Suppose we want the density of ScAlO3 (R3c) to be 3.93 g/cm³, give or take 0.01 g/cm³. What biaxial strain in the (0001) plane is needed? Calculations with MACE-MPA-0, using MACE, will tell us. Each calculation has to use one of the settings listed here: 0, +1, +2 and +3 %.

Starting at 0 %, we obtain 3.98 g/cm³. At the moment the value is too high. It helps to recall that stretching a crystal usually lowers its density. Following this, we choose +1 %, and the result is 3.93 g/cm³. This lies within the tolerance, so the search is finished after two runs.